The target is an elastic constant C12 of 17.7 GPa ± 1.0 GPa. Among 8 crystals with the rock-salt structure that contain sulfur, candidates are calculated one by one using PBE (Quantum ESPRESSO). From earlier calculations, the candidates have the following volumes per atom:

```
candidate  volume per atom (Å³)
CaS                      23.271
CdS                      20.828
InS                      22.970
SrS                      27.704
MnS                      16.654
BaS                      33.360
LuS                      19.224
MgS                      17.864
```

For crystals with the rock-salt structure that contain sulfur, a lower elastic constant C12 is mostly found together with a larger volume per atom, according to earlier results. Candidates are chosen accordingly. Starting with InS, the elastic constant C12 is 54.6 GPa. The next candidate, BaS, has a larger volume per atom of 33.360 Å³, chosen because the last result was too high. Its result is 17.6 GPa. This is the crystal that was sought, and the search ends.